**GaInP2 (P3m1): minimum direct gap against shear strain between [1-100] and [11-20]**

At which shear strain between [1-100] and [11-20] does the minimum direct gap of GaInP2 (P3m1) reach 1.22 eV, within 0.01 eV? Calculations with G0W0@PBEsol in VASP answer this. Before these calculations, the structures had been relaxed with PBEsol. The settings available for runs are 0, +1.8, +3.6 and +5.4 %, and no others.

The search begins with a run at 0 %, which gives 1.35 eV.

The first run sat at the edge of the available settings. Its value came out too high. All remaining candidates lie on one side, and +1.8 % is next. It yields 1.29 eV.

A straight line through the two latest points suggests +3.9 %. Running at +3.6 %, as close as the settings allow, gives 1.22 eV.

This falls within the tolerance of the target value, 1.22 eV. The search ends after three runs.

The table below lists all runs in the order they were made.

```
strain (%),minimum direct gap (eV)
0,1.35
1.8,1.29
3.6,1.22
```